Screening crystals that contain silicon for a wanted value of the minimum direct gap

Out of 13 crystals that contain silicon we seek one whose minimum direct gap is 6.059 eV to within 0.200 eV, computing the minimum direct gap for one candidate at a time with rSCAN in VASP. Structural relaxation was not part of these runs. It had been done before, with PBEsol.

The table gives the known mean atomic mass of all candidates.

```
candidate         mean atomic mass (u)
SiGe5N8 (Pm)                      35.9
Ru2SiGe (P2_1)                    75.7
Hf3Si3N8 (Pm)                     52.3
Si5Sn (I-4m2)                     43.2
SiGe2SnO8 (Pm)                    35.0
SiGe15 (P3m1)                     69.8
SnSiO4 (P6_3mc)                   35.1
SiO2 (Imma)                       20.0
Si7Ge (Amm2)                      33.7
ZrSi3O8 (Pm)                      25.3
Hf2SiGeO8 (Pmmm)                  48.8
Si3Ge3N8 (R-3m)                   29.6
Cs2SiI3Cl3 (R3m)                  86.8
```

Earlier results for crystals that contain silicon show that those with a higher mean atomic mass mostly have a smaller minimum direct gap. This guides the choice of the next candidate. The first run is for SiGe15 and gives 0.251 eV. The value is too low. We move to a lower mean atomic mass and take SiO2 (20.0 u), which gives 6.096 eV. The result matches the target of 6.059 eV within the tolerance, and this crystal is the one sought. The search ends after two runs.